The question here is at which strain along [1-100] under uniaxial stress the density of Ti3Co3SiGe2 (P-6) reaches 6.88 g/cm³, within 0.01 g/cm³. We answer it with r2SCAN calculations in VASP. Runs can be done at 0, +1.2, +2.4 and +3.6 %, but not at any setting in between or beyond.

At +2.4 %, the first result is 6.81 g/cm³. So far the value is too low. Since stretching a crystal usually lowers its density, the next setting to try is +1.2 %, which gives 6.85 g/cm³.

A straight line through the last two runs reaches the target at about +0.3 %. The nearest available setting is 0 %, which gives 6.88 g/cm³. That meets the target of 6.88 g/cm³. The search is complete after three runs.